# How the biaxial strain in the (110) plane changes the density of TbTe (rock salt)

Which biaxial strain in the (110) plane gives TbTe (rock salt) a density of 8.222 g/cm³? We accept any result within 0.020 g/cm³. To find out, we run MACE-MPA-0 calculations in MACE 0.3.16. Only the following settings can be chosen for a run: -2, -1, 0, +1 and +2 %.

At +1 %, the first calculation yields 7.993 g/cm³.

The current value is too low. Here the physics helps, since stretching a crystal usually lowers its density. The next setting is therefore 0 %. It gives 8.072 g/cm³.

Draw a straight line through the last two runs. It reaches the target at about −1.9 %. The nearest available setting is −2 %, which gives 8.235 g/cm³.

This result is within the tolerance. No more runs are needed.